### Picking a candidate from crystals with the Heusler structure with a given maximum zone-centre phonon frequency without LO shift

We have 9 crystals with the Heusler structure and want the one whose maximum zone-centre phonon frequency without LO shift is 317 cm⁻¹, give or take 5 cm⁻¹. Each candidate is calculated separately with PBEsol in the unnamed code.

For each candidate, the volume per atom is known from earlier work. The table lists them.

```
candidate,volume per atom (Å³)
Ni2AgSn,14.1
TiNi2B,10.3
FeRu2Sn,14.5
ZrAlCd2,19.6
AlGaNi2,11.8
LiCo2Ge,10.5
Zn2CuAu,13.9
InNi2Ag,14.0
TaNbAl2,16.4
```

Looking at earlier results for crystals with the Heusler structure, the ones with a larger volume per atom mostly show a lower maximum zone-centre phonon frequency without LO shift, so the volume per atom serves as a guide in the choice.

First up is Zn2CuAu, with a maximum zone-centre phonon frequency without LO shift of 172 cm⁻¹.

Too low. A smaller volume per atom should help, so TiNi2B is next, with a volume per atom of 10.3 Å³, and it gives 315 cm⁻¹.

So this crystal is the one, found after two runs.